For PtSnS4 (P2/m), we seek the pressure at which the minimum direct gap comes to 0.440 eV within 0.030 eV, using PBE+D3(BJ) calculations in the unnamed code. Calculations are available only at 0, 1, 2 and 4 GPa, so the answer must be chosen from these settings.

At 0 GPa, the starting point, the result is 1.100 eV. The opening run, at the outermost setting, returned a value that is too high. The remaining candidates all lie on one side of it, so 2 GPa follows, with a result of 0.701 eV. From a linear estimate based on the last two runs, the target should lie near 3.3 GPa. The run at 4 GPa, the nearest available setting, gives 0.441 eV. The target of 0.440 eV is thereby reached within the tolerance, after three runs in total.

The table below lists all runs described above, in the order in which they were performed.

```
pressure (GPa)  minimum direct gap (eV)
0                                 1.100
2                                 0.701
4                                 0.441
```